This part searches for a value of the strain along [100] under uniaxial stress that brings the volume per atom of ZnCd3S4 (Cm) to 23.58 Å³. Results within 0.02 Å³ count as a match. The method is r2SCAN, and the program is GPAW. We were limited to runs at -2.4, -1.2, 0, +1.2 and +2.4 %.

The first run, at 0 %, gives 23.75 Å³.

So far the result is too high. Since stretching a crystal usually gives it more volume, the next setting should be −2.4 %. The run with −2.4 % gives 23.58 Å³. The result matches 23.58 Å³ within the tolerance. So the search stops after two runs.